## Screening molybdenum-doped crystals by substitution energy

Here the search runs over 11 molybdenum-doped crystals. The aim is a substitution energy of 3.0 eV, within 0.1 eV, and each candidate is calculated separately with PBEsol in the unnamed code. We begin from the distance to the site's neighbours of the candidates, available from earlier calculations and listed below.

| candidate | crystal structure | defect | mean distance to neighbours (Å) |
|---|---|---|---|
| V3Pt | Pm-3n | Mo-doped, cell of 32 atoms | 2.7850 |
| Cu2O | Pn-3m | Mo-doped, cell of 48 atoms | 2.0616 |
| TaNbN2 | Cmc2_1 | Mo-doped, cell of 32 atoms | 2.2061 |
| MnNi3 | Cu3Au type | Mo-doped, cell of 32 atoms | 2.4881 |
| ZrHf2Ti2N5 | C2/m | Mo-doped, cell of 30 atoms | 2.2497 |
| KNbO3 | P4mm | Mo-doped, cell of 30 atoms | 1.9432 |
| Ti3In3Ir2 | P-62m | Mo-doped, cell of 24 atoms | 2.8729 |
| CoSi2 | fluorite | Mo-doped, cell of 24 atoms | 2.5139 |
| Nb2Ni | I4/mcm | Mo-doped, cell of 24 atoms | 2.9492 |
| TaAgO3 | R-3c | Mo-doped, cell of 40 atoms | 1.9527 |
| Ti3NbCN3 | R3m | Mo-doped, cell of 32 atoms | 2.1581 |

Within molybdenum-doped crystals, earlier results show a larger distance to the site's neighbours mostly paired with a lower substitution energy, and this is what guides the choice here.

We begin with Mo-doped Nb2Ni and obtain 0.3 eV.

The result lies below the target. We therefore turn to a crystal with a smaller distance to the site's neighbours, namely Mo-doped Ti3NbCN3 (2.1581 Å), and obtain 3.0 eV.

This crystal is therefore the one we were looking for.